**Picking one of the crystals of two elements by its elastic constant C33**

I searched 13 crystals of two elements for one with an elastic constant C33 of 185.20 GPa, allowing 20.00 GPa either way. The elastic constant C33 of each candidate came from a separate PBE calculation in the unnamed code.

Previous calculations provide the mean nearest-neighbour distance of all candidates, as follows:

```
candidate         mean nearest-neighbour distance (Å)
VO2 (rutile)                                     1.92
TaN (wurtzite)                                   1.98
WPb2 (P6_422)                                    2.99
SnO2 (rutile)                                    2.09
NbC (NiAs type)                                  2.24
GeSe2 (I-42d)                                    2.40
V2Al (P4_2/mnm)                                  2.48
GeO2 (P4_2/mnm)                                  1.90
CaAg (CsCl type)                                 3.22
SiO2 (P4_2/mnm)                                  1.77
Cr7W6 (R-3m)                                     2.53
Li2F (CdI2 type)                                 2.04
MoPb2 (P6_222)                                   2.99
```

For crystals of two elements, earlier results suggest a trend: the mean nearest-neighbour distance and the elastic constant C33 tend to move in opposite directions, so those with a larger mean nearest-neighbour distance mostly have a lower elastic constant C33. This guides which one to pick. I started with NbC, which gives 548.86 GPa. That is too high, so the next candidate should have a larger mean nearest-neighbour distance: MoPb2, with a mean nearest-neighbour distance of 2.99 Å. It gives 187.51 GPa. This crystal is the answer, since its result is within the tolerance of the target.